We look among 12 crystals that contain aluminium for an effective hole mass of 0.44 mₑ within 0.04 mₑ, calculating one candidate after another with LDA in Quantum ESPRESSO 7.5. Each candidate's band gap, taken from earlier calculations, is listed below.

\begin{tabular}{lr}
\hline
candidate & band gap (eV) \\
\hline
Al4SbAs3 (P-43m) & 0.645 \\
Al4Sb3As (P-43m) & 0.751 \\
La2AlGaS6 (C2/m) & 0.592 \\
Al3SbAsP (Imm2) & 0.992 \\
AlAs (zinc blende) & 1.310 \\
AlGaO3 (C2/m) & 3.368 \\
AlInP2 (Pmc2\_1) & 1.360 \\
Y3Al5N8 (Cmm2) & 1.056 \\
AlGa2As3 (I-4m2) & 0.870 \\
AlB3N4 (P-6m2) & 2.212 \\
Al3InSb4 (R3m) & 0.799 \\
Al3As2P (I-4m2) & 1.302 \\
\hline
\end{tabular}

In earlier results for crystals that contain aluminium, band gaps and effective hole masses mostly rise together, a larger band gap going with a larger effective hole mass. This guides the choice.

AlGa2As3 comes first and yields 0.13 mₑ. Below the target, so a larger band gap is needed: Y3Al5N8, at 1.056 eV, gives 0.45 mₑ. The result meets 0.44 mₑ within the tolerance, and this crystal is the one looked for.